The target is a mean nearest-neighbour distance of 2.218 Å, with a tolerance of 0.020 Å. We compute candidates from 10 crystals of four elements one after the other, using PBE in ABINIT.

Each candidate comes with a known mean atomic mass, as listed here:

| candidate | structure | mean atomic mass (u) |
|---|---|---|
| NaTi2BiO6 | P4mm | 42 |
| CaLiAlF6 | P312 | 21 |
| ZrSnPb2O6 | R3m | 72 |
| Li2ZrMoO6 | R3 | 30 |
| Al4Sb2AsP | P-42m | 57 |
| SrGaSiH | P3m1 | 47 |
| Sr2ZrTiO6 | P4/mcc | 41 |
| Sr2YSbO6 | Fm-3m | 48 |
| ScVSi2O8 | I-4m2 | 23 |
| LuYMgOs | F-43m | 120 |

Earlier results for crystals of four elements show that those with a higher mean atomic mass mostly have a larger mean nearest-neighbour distance. This guides the choice of the next candidate.

For NaTi2BiO6, the first candidate, we obtain a mean nearest-neighbour distance of 1.958 Å. This is too low, so we take a crystal with a higher mean atomic mass next: Al4Sb2AsP, whose mean atomic mass is 57 u. It gives 2.508 Å. From a linear estimate through the last two points, the target lies at a mean atomic mass of about 49 u. Sr2YSbO6, at 48 u, comes closest and returns 2.205 Å. This crystal matches the target of 2.218 Å, and the search stops after three runs.